The pressure of CdGeAs2 (chalcopyrite) is to be brought to 1.61 GPa, within 0.30 GPa, by adjusting the isotropic strain. All runs use LDA in the unnamed code. The runs were restricted to -3, -2.25, -1.5 and -0.75 %, and no other settings can be evaluated.

Starting at -3 %, the value obtained is 7.44 GPa.

At this stage the result is too high. It is known that compressing the lattice raises the pressure. The search therefore moves to -2.25 %, where the value is 5.27 GPa.

From the last two runs, a linear estimate puts the target at approximately -0.99 %. The nearest setting that can be used is -0.75 %, which gives 1.57 GPa.

This lies within the tolerance, and the search ends here.